We have 8 titanium vacancies in crystals that contain tungsten. We look for one with a defect formation energy of 5.84 eV, within 0.10 eV. Each candidate is calculated separately with PET-MAD-S 1.6, using UPET.

The table lists the outward shift of the neighbours for each candidate. These values come from earlier calculations.

```
candidate,crystal structure,defect,mean outward shift of neighbours (Å)
TiW,Cmmm,"Ti vacancy, cell of 31 atoms",-0.102
Ti4Al2WC3,R3m,"Ti vacancy (site 1 of 4), cell of 39 atoms",0.033
TiAl6W,Cmmm,"Ti vacancy, cell of 31 atoms",-0.029
TiWSi4,F222,"Ti vacancy, cell of 35 atoms",-0.037
TiWN2,Cm,"Ti vacancy (site 1 of 2), cell of 23 atoms",0.089
TiAl4W,Amm2,"Ti vacancy, cell of 35 atoms",-0.036
TiWC,P3m1,"Ti vacancy, cell of 26 atoms",0.046
ZrHfTi2W8,P3m1,"Ti vacancy (next to 3 Ti, 12 W and 1 Zr), cell of 35 atoms",0.009
```

Earlier results for titanium vacancies in crystals that contain tungsten show that those with a larger outward shift of the neighbours mostly have a higher defect formation energy. We use this to choose the next candidate.

The search begins with the Ti vacancy in TiW, which gives 2.93 eV. The result lies below the target. So we turn to the Ti vacancy in ZrHfTi2W8, which has a larger outward shift of the neighbours of 0.009 Å. Its value is 5.79 eV. This crystal meets the target of 5.84 eV. We stop after two runs.